Among 11 crystals of space group Pm-3n, I looked for one with a density of 5.96 g/cm³, within 0.30 g/cm³, calculating the density with PBE in the unnamed plane-wave code for one candidate at a time. Each candidate's mean atomic mass, known in advance, is given below:

```
candidate  mean atomic mass (u)
I                         126.9
Te                        127.6
TlBr3                     111.0
AlN                        20.5
BN                         12.4
W                         183.8
Pb                        207.2
GaN                        41.9
MgS                        28.2
Ga                         69.7
MoH3                       24.7
```

Earlier results for crystals of space group Pm-3n show that those with a higher mean atomic mass mostly have a higher density. I used this to guide the choice of candidates.

1. Starting with BN, I obtained a density of 2.83 g/cm³.
2. As the value was too low, I moved to Ga, whose mean atomic mass of 69.7 u is higher. It gave 5.96 g/cm³.

This is the crystal sought. The search took two runs in total.